At which biaxial strain in the (11-20) plane does the density of MgO (wurtzite) reach 2.84 g/cm³, within 0.01 g/cm³? We answer this with calculations using MACE-MPA-0 in MACE. The available settings are -3, -1.5, 0, +1.5 and +3 %. Values between them cannot be run.

Run 1 is at 0 % and gives 2.76 g/cm³. The next run uses -1.5 % and gives 2.81 g/cm³. This choice follows from two facts: the value so far is too low, and stretching a crystal usually lowers its density.

The linear estimate from the last two runs is about -2.4 %. At -3 %, the nearest available setting, the result is 2.84 g/cm³. This is within the tolerance, so the search ends.

The following table summarizes every run above, listed in the sequence in which it was done.

| strain (%) | density (g/cm³) |
|---|---|
| 0 | 2.76 |
| -1.5 | 2.81 |
| -3 | 2.84 |